# Tuning the strain normal to the plane of Ba2TaAlO6 (P4/mmm) by biaxial strain in the (001) plane

For Ba2TaAlO6 (P4/mmm), the strain normal to the plane should reach 1.0 %, give or take 0.2 %. The setting varied is the biaxial strain in the (001) plane, and each run uses MACE-MPA-0 in MACE. Runs are available only at the following settings: -2, -1, +1 and +2 %.

A first run at +2 % yields -1.9 %. Going to -1 % is the natural next step, because the value is too low and a crystal that is stretched in a plane usually gets thinner across it. The run at -1 % gives 1.1 %. That is within the tolerance of the target, so the search ends after two runs in total.